The question here is at which pressure the Poisson's ratio of Si (diamond) reaches 0.262, within 0.003. Calculations with PBE in VASP are used to answer it. Only the settings 0, 2, 4, 6 and 8 GPa were available for the runs.

The first run, at 4 GPa, gives 0.248. The value is too low. Which way to move is not yet known from one run, so 6 GPa is tried next and gives 0.262. Since this result is close enough to the target of 0.262, the search ends.